## Crystals that contain chromium: identification of a crystal with a specified net spin moment per atom

Which of 12 crystals that contain chromium has a net spin moment per atom of 1.0 μB within 0.1 μB? To answer this, the net spin moment per atom was calculated candidate by candidate using PBE in GPAW 26.7.0. The table below lists the mean nearest-neighbour distance of each candidate as known from earlier calculations.

```
candidate   structure  mean nearest-neighbour distance (Å)
CrAuS2            R3m                               2.3797
CrAgSe2           R3m                               2.5474
MgCr4Te8         R-3m                               2.7369
CrFeNi2          P4mm                               2.4695
TaCrN2            P-6                               2.0433
TaCrC2           R-3m                               2.1414
HfCrGa4          Pmmm                               2.6534
SrCaCr2Bi4       P4mm                               3.1168
TiCrS2          P-3m1                               2.4439
Sr2CrO4        I4/mmm                               2.1054
TiCr2Ge6         C222                               2.5910
ZnCrInFe         P4mm                               2.6597
```

Within crystals that contain chromium, earlier results link a larger mean nearest-neighbour distance to a larger net spin moment per atom in most cases. The candidates were chosen on this basis.

First, CrAuS2 was calculated. The result is 0.8 μB.

Since the value falls short of the target, TiCr2Ge6 was taken next because of its larger mean nearest-neighbour distance of 2.5910 Å. The result is 0.2 μB.

Contrary to the expected trend, the result for TiCr2Ge6 is further from the target. The mean nearest-neighbour distance is therefore not all that counts. Further candidates were calculated. To raise the result, a candidate with a larger mean nearest-neighbour distance was selected: SrCaCr2Bi4, with 3.1168 Å. It gives 1.0 μB.

With this result within the tolerance, the search is complete. It required three runs.